## Searching crystals that contain aluminium for a target minimum direct gap

Among 12 crystals that contain aluminium, we look for a crystal whose minimum direct gap equals 1.222 eV within 0.100 eV. Each candidate is calculated in turn with optB88-vdW in SIESTA. The table below lists the formation energy of each candidate from earlier calculations.

| candidate | structure | formation energy (eV/atom) |
|---|---|---|
| LaAlO3 | R-3c | −3.68 |
| LaYAl2O6 | P-3m1 | −3.47 |
| Al3BiSb2 | I-4m2 | −0.18 |
| AlB2N3 | Fmm2 | −1.39 |
| YAlO3 | P6_3/mmc | −3.62 |
| LiLu4AlS8 | F-43m | −2.06 |
| Al4Se3S | P3m1 | −0.93 |
| AlGa3AsP3 | Cm | −0.47 |
| Al5As3P2 | R3m | −0.68 |
| Al2GaAsP2 | P3m1 | −0.60 |
| LuYAl2O6 | P-3m1 | −3.58 |
| Zn2AlPN4 | I-4 | −1.04 |

Among crystals that contain aluminium, a higher formation energy mostly goes with a smaller minimum direct gap in earlier results. We use this trend to choose the next candidate.

1. For LaYAl2O6, the first candidate, we obtain a minimum direct gap of 3.651 eV.
2. The value exceeds the target, and we choose Al4Se3S, whose formation energy is higher at −0.93 eV/atom. It gives 2.028 eV.
3. Since the result is too high, the next candidate has a higher formation energy. For Al3BiSb2 (−0.18 eV/atom), we obtain 0.624 eV.
4. The last two results place the target at a formation energy of about −0.50 eV/atom on a straight line. Nearest among the remaining crystals is AlGa3AsP3 (−0.47 eV/atom), which gave 1.250 eV.

With this result, the search finds the crystal that matches the target of 1.222 eV.